Aim: among 11 crystals of space group Imm2, find one with a minimum direct gap of 1.39 eV, within 0.05 eV. Candidates are calculated one by one with PBEsol in Quantum ESPRESSO. The mean nearest-neighbour distance of every candidate is already known from earlier calculations. The values are these.

| candidate | mean nearest-neighbour distance (Å) |
|---|---|
| Zn2HgS3 | 2.3515 |
| Sc2GeTe2Se2 | 2.6927 |
| Al2InSbAs2 | 2.5223 |
| In3AsP2 | 2.5571 |
| Ga2InAsP2 | 2.4150 |
| GaIn4P5 | 2.4683 |
| Ga3Sb2P | 2.4534 |
| In2BAsP2 | 2.1884 |
| ZrHfTi2O8 | 1.9639 |
| MgZn2Cd2Te5 | 2.7054 |
| Ti2SiGeO8 | 1.8394 |

In earlier results for crystals of space group Imm2, the minimum direct gap was mostly smaller where the mean nearest-neighbour distance was larger. This rule, limited to crystals of space group Imm2, informs the selection. The search starts with Sc2GeTe2Se2, whose minimum direct gap comes out at 0.20 eV. Too low. The next candidate should have a smaller mean nearest-neighbour distance, so In2BAsP2 (2.1884 Å) is tried. It gives 0.59 eV. Below the target, so the search moves to a smaller mean nearest-neighbour distance. Ti2SiGeO8, with 1.8394 Å, gives 1.41 eV. That result meets the target of 1.39 eV, and the search stops after three runs.